### Search over biaxial strain in the (001) plane for a prescribed Fermi velocity of HfTiN2 (P4/mmm)

Using FLEUR MaX-R8.1 with PBE, we determined which biaxial strain in the (001) plane brings the Fermi velocity of HfTiN2 (P4/mmm) to 7.31 ×10⁵ m/s, allowing a deviation of 0.02 ×10⁵ m/s. Structural relaxation had been carried out with PBEsol before the present calculations. Runs are available at -1.5, 0, +1.5 and +3 % and at no other settings.

We began at -1.5 %, which yields 7.48 ×10⁵ m/s. Since the first run was made at an extreme setting and the value obtained was too high, the remaining settings all lie on one side. Of these, 0 % is the next, and it gives 7.41 ×10⁵ m/s. A straight line through the last two runs reaches the target at about +2.1 %. The nearest available setting is +1.5 %, which gives 7.31 ×10⁵ m/s. This lies within the tolerance, and the search ends here.